# Matching a target density of states near the Fermi level within a set of films with (11-20) faces

The question here is which of 9 films with (11-20) faces has a density of states near the Fermi level of 0.597 states/eV per atom to within 0.010 states/eV per atom. We calculate the density of states near the Fermi level candidate by candidate with PBEsol, using GPAW 26.7.0. Earlier calculations give the mean nearest-neighbour distance for every candidate, as summarised in the following table.

| candidate | crystal structure | film | mean nearest-neighbour distance (Å) |
|---|---|---|---|
| MgBi(11-20) | WC type | 7.3 Å | 3.045 |
| TaNb3Mo2(11-20) | P-3m1 | 6.8 Å | 2.733 |
| Ca6Mg4N5(11-20) | – | 9 Å, Mg at the surface | 2.147 |
| Si3C(11-20) | R3m | 8.3 Å | 2.000 |
| ZrHfC2(11-20) | R-3m | 4.9 Å | 2.258 |
| PtTe2(11-20) | CdI2 type | 4.1 Å | 2.548 |
| SiGe2C(11-20) | P3m1 | 8.8 Å | 2.076 |
| ZrTaC2(11-20) | R-3m | 4.8 Å | 2.178 |
| MoSi3C4(11-20) | P3m1 | 4.6 Å | 1.839 |

For films with (11-20) faces, earlier results indicate that the density of states near the Fermi level is mostly higher where the mean nearest-neighbour distance is larger. We rely on this when choosing candidates.

We begin with Ca6Mg4N5(11-20), whose density of states near the Fermi level comes out at 0.357 states/eV per atom. The value lies below the target, so we move to PtTe2(11-20), whose larger mean nearest-neighbour distance of 2.548 Å should help. It gives 0.594 states/eV per atom. This is close enough to 0.597 states/eV per atom to satisfy the tolerance, and we take this crystal as the result.